**Searching single layers for a wanted electron affinity**

I want to find which of 11 single layers has an electron affinity of 2.94 eV, within 0.06 eV. I calculate the electron affinity one candidate at a time with PBEsol+D3(BJ) in GPAW. The crystal structures were relaxed beforehand with PBEsol, not with the method used here. I list the band gap of each candidate here, as known from earlier calculations.

| candidate | band gap (eV) |
|---|---|
| GaTe | 1.54 |
| NaAgBi2Cl8 | 1.41 |
| Sb4Se5S | 0.97 |
| BiSb3TeSe5 | 0.58 |
| PbP | 0.59 |
| Al2TeSe | 1.80 |
| AgCl | 1.98 |
| AgBiCl4 | 1.45 |
| AgI | 2.26 |
| Na2SnH6S6 | 2.70 |
| GaSe | 2.13 |

I rely on a trend seen in earlier results for single layers: those with a larger band gap mostly have a smaller electron affinity. I start with AgBiCl4, which gives 4.57 eV. The result is too high. Next is AgI, whose band gap is larger at 2.26 eV, and it gives 3.23 eV. To bring the value down I go to a larger band gap: Na2SnH6S6 at 2.70 eV gives 2.95 eV. That matches the target of 2.94 eV, so the search ends here after three runs.